For GaIn3O6 (R3), the share of In replaced by Al was sought at which the calculated band gap equals 2.934 eV within 0.200 eV. All runs used PBE in CP2K. Runs are restricted to 0, 33.3, 66.7 and 100 %.

Starting at 0 %, the calculation yields 1.082 eV.

At the outermost setting the value already fell short of the target, which leaves settings on one side only. Of these, 66.7 % is run next, with a result of 2.840 eV.

Since this is within the tolerance, no further runs are needed, and the search is complete after two runs.